On the share of Tl replaced by Zn at which YTl (CsCl type) attains a set volume per atom

The share of Tl replaced by Zn is to be found at which YTl (CsCl type) has a volume per atom of 20.84 Å³, within 0.20 Å³. Calculations are done with LDA in ABINIT. Runs can be performed at the following settings only: 0, 33.3, 66.7 and 100 %.

The search begins at 66.7 %, which gives 22.59 Å³.

Too high. Since one run does not show which way to go, 100 % is tried next and gives 20.97 Å³.

The search is complete after two runs: at 100 %, the result is 20.97 Å³.